# Target density in crystals that contain selenium

Search among 11 crystals that contain selenium for a density of 6.354 g/cm³ (tolerance 0.200 g/cm³). Each candidate run separately, PBE+D3(BJ) in VASP.

Candidates with their known mean atomic mass:

```
candidate,structure,mean atomic mass (u)
PtSnSeS3,P3m1,81
TaW3Te2Se6,Pm,122
Zr4SeS7,P3m1,56
WSe3,ReO3 type,105
InSeBr,Pnma,91
Ga3In9TeSe6S5,P31m,84
Sn3Se2S4,C2/m,71
GaAsTeSe2,R3m,86
W2TeSe3,P2_1/m,122
CuSe,P4/nmm,71
GeSn4Se5S5,P3m1,74
```

Among crystals that contain selenium, those with a higher mean atomic mass have mostly had a higher density in earlier results, so the search uses mean atomic mass as a guide. Zr4SeS7 first. Result 4.183 g/cm³. To bring the result up, PtSnSeS3 is calculated next, with a higher mean atomic mass of 81 u. It gives 6.395 g/cm³. Accepted as the crystal looked for. Total: two runs.